## Matching a target transverse speed of sound within crystals that contain antimony

Goal: among 10 crystals that contain antimony, one with a transverse speed of sound of 2.123 km/s, within 0.050 km/s. Candidates run one by one with PET-MAD-S 1.6 in UPET 0.3.1. The candidates, with mean atomic mass as already known:

| candidate | structure | mean atomic mass (u) |
|---|---|---|
| SrHfBiSb | R3m | 149.21 |
| Al3SbP2 | P3m1 | 44.11 |
| Al3In3Sb2AsP3 | P1 | 69.73 |
| Ga3In3Sb5As | Cm | 103.11 |
| Al2SbP | P-4m2 | 51.67 |
| Li4Ag2BiSb | P4/mmm | 71.78 |
| Ga2InSb2As | I-4m2 | 95.45 |
| Nb6BiSb | Pm-3 | 111.02 |
| Al5Sb4P | Imm2 | 65.29 |
| Al5InSbAs3P2 | Cm | 54.85 |

Earlier results for crystals that contain antimony show that those with a higher mean atomic mass mostly have a lower transverse speed of sound. This guides the choice. Run 1 is Ga2InSb2As, with transverse speed of sound at 2.240 km/s. The result is too high, so Ga3In3Sb5As follows, its mean atomic mass higher at 103.11 u. Result 2.111 km/s. This is the crystal sought, found after two runs.